## Locating the biaxial strain in its plane that yields a desired minimum direct gap for Sc2TeSe2 (single layer)

Using PySCF with PBEsol, we search for the biaxial strain in its plane that brings the minimum direct gap of Sc2TeSe2 (single layer) to 1.44 eV within 0.01 eV. Calculations are available only at 0, +1.2, +2.4 and +3.6 %.

At 0 %, the initial calculation yields 1.31 eV.

The opening run at the edge of the range produced a value that is too low. With one side excluded, the search continues at +1.2 %, which yields 1.36 eV.

A linear estimate from the last two points places the target near +3.1 %. We run the closest setting, +3.6 %, and obtain 1.44 eV.

This value falls inside the tolerance, which concludes the search.